**A target formation energy among crystals of three elements**

Our search covers 10 crystals of three elements. The target is a formation energy of -0.5865 eV/atom with a tolerance of 0.0800 eV/atom. Each step is one calculation with PBEsol in Quantum ESPRESSO.

Earlier calculations give the mean nearest-neighbour distance of each candidate. The table below lists these values.

```
candidate         structure  mean nearest-neighbour distance (Å)
BiSeCl                 Pnma                               2.8470
Ca2SiO4              P6_3mc                               1.7718
AlInO3               I4/mcm                               1.9365
MgVO2                  C2/m                               2.0622
Mo2SiC               Pmn2_1                               2.1735
BaBiO3                  R-3                               2.2674
VPbSe3     cubic perovskite                               2.6256
NiPdSi             P6_3/mmc                               2.4092
CrPdO2                 C2/m                               1.9661
InB3P4                P-43m                               2.0894
```

For crystals of three elements, earlier results suggest a pattern. Where the mean nearest-neighbour distance is larger, the formation energy is mostly higher as well. We let this guide the search. The first candidate is BaBiO3, which gives -1.8604 eV/atom. That is too low, so next we pick a crystal with a larger mean nearest-neighbour distance: VPbSe3, at 2.6256 Å. It gives -0.2751 eV/atom. That is too high, so next we pick a crystal with a smaller mean nearest-neighbour distance: NiPdSi, at 2.4092 Å. It gives -0.5541 eV/atom. We are now within the tolerance, so this is the crystal the search was meant to find.